### A target maximum zone-centre phonon frequency without LO shift among crystals that contain sodium

The aim is a crystal with a maximum zone-centre phonon frequency without LO shift of 239 cm⁻¹, within 10 cm⁻¹, chosen from 10 crystals that contain sodium. Candidates are calculated one by one with PBEsol in GPAW.

Earlier calculations give me the mean nearest-neighbour distance for each candidate, as follows.

| candidate | mean nearest-neighbour distance (Å) |
|---|---|
| Na3P (Fm-3m) | 2.999 |
| Na2InPb (F-43m) | 3.257 |
| KNa2TlF6 (Fm-3m) | 2.393 |
| Na2Se3 (Cmc2_1) | 2.681 |
| Cs2NaI3 (P-3m1) | 3.553 |
| NaCaAs (P4/nmm) | 2.866 |
| NaIn3P2Te2 (P-4m2) | 2.672 |
| Na2CaSe2 (Ibam) | 2.818 |
| NaN3 (R-3m) | 1.507 |
| NaSrHg2 (Heusler) | 3.302 |

Earlier results for crystals that contain sodium show that those with a larger mean nearest-neighbour distance mostly have a lower maximum zone-centre phonon frequency without LO shift. I use this to guide my choice.

I start with NaSrHg2, whose maximum zone-centre phonon frequency without LO shift comes out at 147 cm⁻¹. Too low, then. I move to Na3P, whose mean nearest-neighbour distance is smaller at 2.999 Å, and get 202 cm⁻¹. A straight line through the last two results puts the target at a mean nearest-neighbour distance of about 2.795 Å. Of the crystals left, Na2CaSe2 comes nearest, at 2.818 Å, and it gives 270 cm⁻¹. A linear estimate from the last two runs gives a mean nearest-neighbour distance of about 2.901 Å. The closest candidate still available is NaCaAs, at 2.866 Å, and it comes out at 237 cm⁻¹. The result lies within the tolerance of the target, which makes this the crystal I wanted.